We look for the pressure at which SnSiO4 (Pmma) has a minimum direct gap of 4.42 eV. A deviation of up to 0.02 eV is accepted. The calculations use HSE06@PBE in GPAW 26.7.0. The structures used here were not relaxed with the same method. Their relaxation had been done with r2SCAN. The available settings are limited to 0, 1.5, 3, 4.5 and 6 GPa.

We begin with a run at 6 GPa. This gives 4.55 eV. With the starting setting at the edge of what is available and its result above the target, the search can only proceed in one direction. It moves to 3 GPa, where the calculation returns 4.42 eV. This value is close enough to 4.42 eV. The search ends after two runs.